### Search of crystals with the rock-salt structure for a wanted transverse speed of sound

For 11 crystals with the rock-salt structure, the aim was to find one with a transverse speed of sound of 1.4 km/s, within 0.2 km/s. The transverse speed of sound was obtained one candidate at a time, with WC in Quantum ESPRESSO.

Earlier calculations have already provided the mean nearest-neighbour distance of every candidate. These values are listed here:

```
candidate	mean nearest-neighbour distance (Å)
CsCl	3.457
TaC	2.225
YP	2.802
LaS	2.906
ScS	2.578
GeSe	2.784
NbC	2.229
KCl	3.133
GaN	2.116
ScN	2.236
VC	2.063
```

For crystals with the rock-salt structure, a larger mean nearest-neighbour distance has been found in earlier results to go mostly with a lower transverse speed of sound. The choice was guided by this.

A value of 3.9 km/s was obtained for TaC, the first candidate. To bring the result down, YP was taken next, as its mean nearest-neighbour distance of 2.802 Å is larger. It gave 3.7 km/s. Too high a result was obtained, and the next candidate, CsCl, was picked for its larger mean nearest-neighbour distance of 3.457 Å. Its result is 1.4 km/s. The tolerance is met, so this is the crystal that was being looked for.